At which pressure does the lattice parameter a of Ba3SrNb2O9 (P6_3/mmc) reach 5.9963 Å, within 0.0060 Å? I answer this question with CHGNet 0.3.0 calculations in the chgnet package. For this question, I am limited to 0, 2, 4 and 6 GPa.

I begin at 0 GPa, which gives 6.0761 Å. My result is too high at this point. Since pressure usually shortens the lattice parameters, the next setting should be 4 GPa. It gives 5.9986 Å. With this I have reached 5.9963 Å within the tolerance, after two runs in all.